### A target work function among films that contain arsenic

Among 12 films that contain arsenic, we look for one whose work function is 5.217 eV, allowing 0.050 eV. Each candidate's work function is calculated in turn using LDA in VASP 6.6.1. Each candidate has already had its mean nearest-neighbour distance calculated, and these earlier results are summarised below.

```
candidate         crystal structure                     film  mean nearest-neighbour distance (Å)
Sn2Sb3As5(11-20)                  –  10 Å, Sn at the surface                                2.725
InPd2As(100)                 Pmn2_1                    3.5 Å                                2.480
CuAsN2(110)                   I-42d                    8.0 Å                                1.824
PdAs2(001)                     C2/c                    5.3 Å                                2.403
Ga3SbAsP(100)                  Imm2                    6.0 Å                                2.416
InPt2As(100)                 Pmn2_1                    7.4 Å                                2.501
NbAs(110)                    I4_1md                    4.8 Å                                2.570
B3SbAsP(11-20)                 P3m1                    5.1 Å                                1.990
YAs(001)                  rock salt                   17.5 Å                                2.823
RbKRe4As4(010)                 C2/m                    7.9 Å                                2.627
B3SbAs2(100)                   Imm2                    5.2 Å                                2.060
SbAs(11-20)                     R3m                    4.0 Å                                2.679
```

To decide which candidate to try, we rely on earlier results for films that contain arsenic, in which those with a larger mean nearest-neighbour distance mostly have a smaller work function.

For the first candidate, Ga3SbAsP(100), the calculation gives 4.923 eV. The value is too low. A smaller mean nearest-neighbour distance should help, so we take B3SbAs2(100), whose mean nearest-neighbour distance is 2.060 Å, and obtain 5.554 eV. Since the result is above the target, we turn to a crystal with a larger mean nearest-neighbour distance, namely PdAs2(001) (2.403 Å). It gives 5.204 eV. This crystal satisfies the target of 5.217 eV, which ends the search.